The strain along [001] under uniaxial stress at which GaIn3TeSe3 (Cm) reaches a desired minimum direct gap

This search asks which strain along [001] under uniaxial stress gives GaIn3TeSe3 (Cm) a minimum direct gap of 0.80 eV, to within 0.01 eV. Each step is an HSE06@PBE calculation in GPAW 26.7.0. We take the structures as relaxed with PBE+D3(BJ) and do not relax them again. Each candidate setting must come from this list: -1, 0, +1 and +2 %.

Starting at -1 %, we get 0.95 eV. No setting lies past the first one, and that first run gives a value that is too high. The search therefore turns to the remaining side and tries +1 %, which produces 0.80 eV. This result lies close enough to the target of 0.80 eV, and the search ends after two runs.